### Search over share of Cl replaced by Br for a target band gap of Cs3P2Cl9 (P-3m1)

The aim was to find the share of Cl replaced by Br at which the band gap of Cs3P2Cl9 (P-3m1) reached 1.690 eV, within 0.020 eV. This was determined by calculations with PBEsol in PySCF. Before these calculations, the structures were relaxed with r2SCAN. The calculations were restricted to 0, 11.1, 44.4, 77.8 and 100 %, and no other settings were available.

At 44.4 %, the initial calculation yielded 1.919 eV. Being too high, the result called for a second run, since one run alone did not indicate the direction. At 11.1 %, the value was 2.061 eV. The last two results, joined by a straight line, pointed to roughly 98 %. Since 100 % was the nearest available setting, the run was made there, giving 1.702 eV. This met the target of 1.690 eV within the tolerance, and no further runs were made.